At which biaxial strain in the (11-20) plane does the density of CoPd (P3m1) equal 10.098 g/cm³, within 0.030 g/cm³? Calculations with PBE in VASP settle it. Only -1, 0, +1 and +2 % can be used. Other settings are not available for runs.

The first run is at 0 %. It gives 10.295 g/cm³. So far the result is too high. Since stretching a crystal usually lowers its density, the search moves to +1 %. That run gives 10.178 g/cm³. A straight line through the last two runs reaches the target at about +1.7 %. The nearest available setting is +2 %. It gives 10.049 g/cm³. No available setting reaches 10.098 g/cm³ within the tolerance. The target lies between the results of +1 % and +2 %, which are neighbours. Of these, +2 % is closer, at 10.049 g/cm³. The line joining the two results meets the target at about +1.6 %.